A screen of crystals of space group I-42d for a given minimum direct gap

The question here is which of the 10 crystals of space group I-42d comes to a minimum direct gap of 1.1 eV, to within 0.1 eV. Calculations are done one candidate at a time, with r2SCAN+D3(BJ) in VASP 6.6.1.

For each candidate, the mean nearest-neighbour distance is already known from earlier calculations and is given here.

| candidate | mean nearest-neighbour distance (Å) |
|---|---|
| AlAuSe2 | 2.4440 |
| MgSnAs2 | 2.6020 |
| MgGeAs2 | 2.4703 |
| SnS2 | 2.4055 |
| AlAuS2 | 2.3137 |
| AlAuTe2 | 2.6521 |
| SiS2 | 2.1309 |
| GeS2 | 2.2264 |
| MgSiN2 | 1.8288 |
| MgCdTe2 | 2.7890 |

Earlier results for crystals of space group I-42d show that those with a larger mean nearest-neighbour distance mostly have a smaller minimum direct gap, and this guided the choice of candidates.

The search begins with AlAuS2, whose minimum direct gap comes out at 1.3 eV. The value is above the target, so SnS2 is chosen for its larger mean nearest-neighbour distance of 2.4055 Å. Its result is 2.2 eV. The result for SnS2 moved away from the target, against the rule of thumb, so mean nearest-neighbour distance does not decide the matter on its own. The search continues. As the result exceeds the target, the next candidate has a larger mean nearest-neighbour distance. AlAuTe2 (2.6521 Å) yields 0.8 eV. On a linear estimate the target corresponds to a mean nearest-neighbour distance of about 2.5993 Å. Among those left, MgSnAs2 lies closest with 2.6020 Å. Its result is 1.1 eV. As this is close enough to the target of 1.1 eV, no further crystals were examined.